Among 11 crystals of the WC type, we seek one with a volume per atom of 8.44 Å³ to within 0.30 Å³, calculating the volume per atom with PBEsol in ABINIT 10.8.3 for one candidate at a time.

Known values of the mean atomic mass for all candidates are summarised as follows.

| candidate | mean atomic mass (u) |
|---|---|
| TiRh | 75 |
| ZrHf | 135 |
| NbN | 53 |
| CoCu | 61 |
| BP | 21 |
| WN | 99 |
| NiCu | 61 |
| MoC | 54 |
| TaP | 106 |
| TaAs | 128 |
| VN | 32 |

In the case of crystals of the WC type, earlier work shows that a higher mean atomic mass is largely associated with a larger volume per atom, and the search is steered accordingly.

1. NbN is calculated first and gives 10.66 Å³.
2. With the value too high, a lower mean atomic mass is sought, and VN (32 u) is selected. It returns 8.34 Å³.

As this matches the target within the tolerance, the crystal sought has been found and the search terminates.